The question was at which strain along [001] under uniaxial stress the mean nearest-neighbour distance of La2Y2N3F3 (Pm) came to 2.331 Å, within 0.001 Å. This was answered by SevenNet-0 calculations in SevenNet. The runs were limited to -1.6, -0.8, 0, +0.8 and +1.6 %. No other settings were possible.

The first run, at −1.6 %, gave 2.325 Å. So far the result was too low. It is known that stretching a crystal usually moves its atoms apart. On that basis 0 % was chosen next. It gave 2.332 Å. This result was close enough to the target of 2.331 Å, within the tolerance, and the search was finished. An interpolation between the runs put the exact value of 2.331 Å at about −0.229 %.